At which pressure does the volume per atom of KScSn2O6 (Amm2) come to 12.5 Å³, within 0.1 Å³? This was determined from PBEsol calculations in GPAW 26.7.0. Only a fixed set of settings can be used for the runs, namely 0, 4, 8 and 16 GPa.

The initial run was done at 0 GPa and yields 13.2 Å³. The value so far is too high. Since pressure lowers the volume per atom, the next run uses 4 GPa, which gives 12.8 Å³. A linear estimate from the last two runs puts the target at about 7.0 GPa. The closest setting available, 8 GPa, was used and gives 12.5 Å³. That lies within the tolerance, and no further runs were needed.

All runs described above are listed below in the order in which they were carried out.

| pressure (GPa) | volume per atom (Å³) |
|---|---|
| 0 | 13.2 |
| 4 | 12.8 |
| 8 | 12.5 |